Screening films that contain silicon for a given work function

To find which of 14 films that contain silicon has a work function of 3.8 eV within 0.1 eV, we run LDA calculations in GPAW, one candidate at a time.

For reference, the following table lists the mean nearest-neighbour distance of each candidate, taken from earlier calculations.

| candidate | crystal structure | film | mean nearest-neighbour distance (Å) |
|---|---|---|---|
| TaSiGe(010) | Fdd2 | 8.7 Å | 2.57 |
| NbSi2(001) | I4/mmm | 4.1 Å | 2.47 |
| NaAlSi(100) | P4/nmm | 10.2 Å | 2.67 |
| NiPdSiGe(010) | Pmn2_1 | 11.1 Å | 2.34 |
| HfTiSi3Ge(100) | C2 | 8.6 Å | 2.52 |
| SrCaSi2(100) | – | 9 Å, Ca at the surface | 2.75 |
| TaSi2(0001) | P6_222 | 8.7 Å | 2.56 |
| SrSi(100) | – | 9 Å, Sr at the surface | 2.78 |
| Si2GeC(11-20) | R3m | 6.6 Å | 1.99 |
| SiGe2C(11-20) | R3m | 7.1 Å | 2.05 |
| NiPdSi2(010) | Pmn2_1 | 16.0 Å | 2.31 |
| MnFe2Si(110) | Heusler | 5.8 Å | 2.32 |
| MoSi2(0001) | P6_222 | 13.1 Å | 2.49 |
| CaHfSi2(010) | Amm2 | 10.0 Å | 2.59 |

Looking at earlier results for films that contain silicon, a larger mean nearest-neighbour distance usually comes with a smaller work function. The search makes use of this. Starting with Si2GeC(11-20), the calculation gives 4.7 eV. Since the result is above the target, the next candidate should have a larger mean nearest-neighbour distance. We pick NiPdSiGe(010) (2.34 Å), which gives 5.0 eV. Against the rule of thumb, the result for NiPdSiGe(010) moved away from the target, so the mean nearest-neighbour distance is clearly not all that counts. The search continues. Since the result is above the target, the next candidate should have a larger mean nearest-neighbour distance. We pick SrSi(100) (2.78 Å), which gives 3.4 eV. From a linear estimate based on the last two results, the target lies at a mean nearest-neighbour distance of about 2.67 Å. Among those left, NaAlSi(100) is nearest (2.67 Å) and gives 3.8 eV. This crystal fits the target of 3.8 eV, which ends the search.